## CdHgS2 (Pna2_1): determination of the thickness of a film with (100) faces that yields a specified minimum direct gap

The target is a minimum direct gap of 1.311 eV ± 0.030 eV for CdHgS2 (Pna2_1). The thickness of a film with (100) faces is varied, and each setting is evaluated with r2SCAN in the unnamed code. Of all conceivable settings, runs are possible only at 3.6, 7.2, 10.8 and 14.3 Å.

At 14.3 Å, the first calculation yielded 1.158 eV.

The first run was made at the extreme end of the available settings, and its result was too low. Only settings on one side therefore remain, and 7.2 Å was taken next. It gave 1.466 eV.

With the target between the values at 7.2 Å and 14.3 Å, an intermediate setting of 10.8 Å was chosen. This yielded 1.300 eV.

The required value of 1.311 eV is reproduced within the tolerance. No further settings were tried.